Screening of crystals that contain chromium by density

From a set of 11 crystals that contain chromium, a crystal with a density of 6.893 g/cm³, allowing a deviation of 0.100 g/cm³, is to be found. Each candidate is calculated individually in GPAW 26.7.0 at the PBEsol level. Before the search, the mean atomic mass of each candidate is already available, as shown in the following table.

| candidate | structure | mean atomic mass (u) |
|---|---|---|
| Cr4MoAs4C | P3m1 | 61.6 |
| Li2CrSe2 | P-4m2 | 44.8 |
| Cr2SbTe | P-6m2 | 88.3 |
| MnCr3GaIn | P4mm | 65.9 |
| CrNiTe2 | P-3m1 | 91.5 |
| CrIr3 | Cu3Au type | 157.2 |
| CrAgO2 | C2/m | 48.0 |
| MnCrC2 | Amm2 | 32.7 |
| Cr6AlSiC4 | P-6m2 | 34.6 |
| NbCrRu4N6 | P-3m1 | 52.8 |
| CrAgSeS | R3m | 67.7 |

Earlier results for crystals that contain chromium show that those with a higher mean atomic mass mostly have a higher density. This is used to guide the choice of candidates. For Cr4MoAs4C, the first candidate, the calculated density is 7.953 g/cm³. A lower mean atomic mass is sought in the next candidate because the last result lies above the target. This leads to NbCrRu4N6, with 52.8 u, which gives 9.242 g/cm³. Contrary to expectation, NbCrRu4N6 gives a value further from the target. This indicates that the mean atomic mass is not all that counts, and further candidates are considered. A lower mean atomic mass is sought in the next candidate because the last result lies above the target. This leads to Cr6AlSiC4, with 34.6 u, which gives 5.803 g/cm³. Drawing a straight line through the last two points, the target should sit near a mean atomic mass of 40.4 u. Li2CrSe2 is nearest among those left, with 44.8 u, and comes out at 3.603 g/cm³. The result for Li2CrSe2 moved away from the target, contrary to the rule of thumb, which shows that the mean atomic mass is not the only factor. The search is continued. A higher mean atomic mass is sought in the next candidate because the last result lies below the target. This leads to CrAgO2, with 48.0 u, which gives 6.894 g/cm³. The target is met by CrAgO2, with a value of 6.894 g/cm³. The search required five runs.